**Determination of the biaxial strain in the (0001) plane that gives Al2AsP (R3m) a specified volume per atom**

The search concerns Al2AsP (R3m) and asks which biaxial strain in the (0001) plane brings its volume per atom to 22.091 Å³, within 0.080 Å³. The answer is obtained from PBE+D3(BJ) calculations in CP2K. Calculations are available only at 0, +1.2, +2.4 and +3.6 %.

Initially, a run is made at +1.2 %. It returns 21.937 Å³. The value obtained so far is too low. Since stretching a crystal usually gives it more volume, the next setting is +3.6 %, which gives 22.733 Å³. The target lies between the results at +1.2 % and +3.6 %, so the next run is made at +2.4 %, between the two. It gives 22.332 Å³. Although 22.091 Å³ lies between the results for +1.2 % and +2.4 %, which are adjacent among the available settings, both results lie outside the tolerance. The best available setting is therefore +1.2 %, with 21.937 Å³. Linear interpolation between the two gives approximately +1.7 % as the point where the target would be met.